Calculations with spline MEAM, performed in LAMMPS, are used to find the pressure that brings the volume per atom of Ti (P6/mmm) to 16.9 Å³ within 0.1 Å³. Runs can be carried out at 0, 3, 6 and 12 GPa and at no other settings.

The first calculation, at 0 GPa, gives 17.2 Å³. The last value was found to be too high. This points to the side of 6 GPa, because pressure lowers the volume per atom, and a value of 16.5 Å³ was obtained with that setting.

A straight line through the last two results reaches the target at about 2.6 GPa. The nearest available setting, 3 GPa, gives 16.8 Å³. This result meets the target within the tolerance. The search was accordingly concluded, three runs having been made in all.